# Search over pressure for a target lattice parameter c in La2MoSbSe2 (P-4m2)

This search aimed to find the pressure that brings the lattice parameter c of La2MoSbSe2 (P-4m2) to 9.397 Å, within 0.010 Å. All runs used PET-OMat-S in UPET 0.3.1. The possible settings were 0, 1, 2 and 3 GPa, and runs were restricted to these.

At 0 GPa, the first calculation gave 9.462 Å. Because pressure usually shortens the lattice parameters and the last result was too high, the next setting followed directly: 1 GPa. Its run gave 9.394 Å. It lay within the tolerance, and the search stopped there.